Finding a crystal with a given refractive index at 589 nm with excitons among crystals of space group R-3m that contain oxygen

We have 11 crystals of space group R-3m that contain oxygen. We want one with a refractive index at 589 nm with excitons of 1.789, give or take 0.020. Each candidate is calculated separately with HSE06+BSE in VASP 6.6.1. The structures used here were not relaxed with the same method. They were relaxed beforehand with r2SCAN.

We already know the mean atomic mass of each candidate. They are shown in the table below.

| candidate | mean atomic mass (u) |
|---|---|
| Ca3Ta2O8 | 47 |
| Mg2Al3GaO8 | 23 |
| YAgO2 | 57 |
| YCuO2 | 46 |
| Mg3ZnGe2O8 | 29 |
| Mg3ZnSi2O8 | 23 |
| Mg2GaIn3O8 | 42 |
| Ba3Nb2O8 | 56 |
| Sr3Ta2O8 | 58 |
| LiAlO2 | 16 |
| Mg3ZnSn2O8 | 36 |

We can use earlier results for crystals of space group R-3m that contain oxygen. In these, a higher mean atomic mass usually comes with a higher refractive index at 589 nm with excitons. So the mean atomic mass helps us choose.

Our first choice is YAgO2. For it we obtain 2.366. This result is too high. So we pick a crystal with a lower mean atomic mass. We choose LiAlO2, whose mean atomic mass is 16 u. It gives 1.794. The target is reached with LiAlO2. Its calculated value is 1.794. We used two runs in total.